**Screening films with (100) faces that contain nitrogen by ionisation energy**

The aim is to find, among 11 films with (100) faces that contain nitrogen, one with an ionisation energy of 3.8 eV to within 0.1 eV. Each candidate was calculated in turn with LDA in SIESTA. All structures were relaxed with PBEsol before these calculations.

The band gap of each candidate is already known from earlier calculations:

```
candidate       crystal structure    film  band gap (eV)
ZnGeN2(100)                Pna2_1   8.2 Å           1.18
Mg2SiSnN4(100)                I-4   4.7 Å           0.89
MgGeN2(100)                Pna2_1   5.5 Å           1.55
Ga3AsN2(100)                 Imm2   6.9 Å           1.32
YSc2InN4(100)               I-4m2   6.9 Å           0.84
In3AsN2(100)                 Imm2   3.7 Å           1.54
TaNO(100)                    C2/m  18.7 Å           2.08
InAlN2(100)                Pna2_1  14.3 Å           1.10
Si2CN4(100)                  Aea2   5.5 Å           3.43
AlNO4(100)                   P2_1   7.8 Å           2.07
Sc3In2N5(100)                C2/m   9.3 Å           0.26
```

Earlier results for films with (100) faces that contain nitrogen suggest that the ionisation energy is mostly higher where the band gap is larger, and the search uses this as a guide.

1. For Si2CN4(100), the first candidate, the ionisation energy is 6.7 eV.
2. The value is too high, so the next candidate, MgGeN2(100), has a smaller band gap (1.55 eV). It yields 5.0 eV.
3. That is too high, so next is a crystal with a smaller band gap: YSc2InN4(100), at 0.84 eV. It gives 3.8 eV.

So this is the one, and the search is complete after three runs.